At which biaxial strain in the (0001) plane does the mean nearest-neighbour distance of MgZn3S4 (P3m1) come to 2.368 Å, within 0.001 Å? This is answered with calculations using PET-OMat-S in UPET. The choice is limited to -1.5, -0.75, 0, +0.75 and +1.5 %, because runs were possible only at these settings.

Starting at +1.5 % gives a value of 2.377 Å. Up to this point the value was too high. It is known that stretching a crystal usually moves its atoms apart, so the search moved to +0.75 % and obtained 2.373 Å. A straight line through the last two runs reaches the target at about -0.19 %. The nearest available setting is 0 %, which gives 2.368 Å. The result lies close enough to 2.368 Å to count as a match, and the search stopped here.